## Adjusting the volume per atom of AlGa3O6 (Cm) by biaxial strain in the (100) plane

This section follows a search for the biaxial strain in the (100) plane at which the volume per atom of AlGa3O6 (Cm) equals 10.92 Å³ within 0.01 Å³, using GFN1-xTB in tblite. We cannot choose the setting freely, because runs are possible only at -2.4, -1.6, -0.8 and 0 %.

At 0 %, the starting point, the result is 11.11 Å³. Our current result is too high. We know from physics that stretching a crystal usually gives it more volume. This points to -0.8 % as the next setting, and the calculation gives 11.04 Å³. Drawing a straight line through the last two results, we expect the target near -2.17 %. We run the closest available setting, -2.4 %, and obtain 10.92 Å³. This result is close enough to the target of 10.92 Å³, and the search stops after three runs.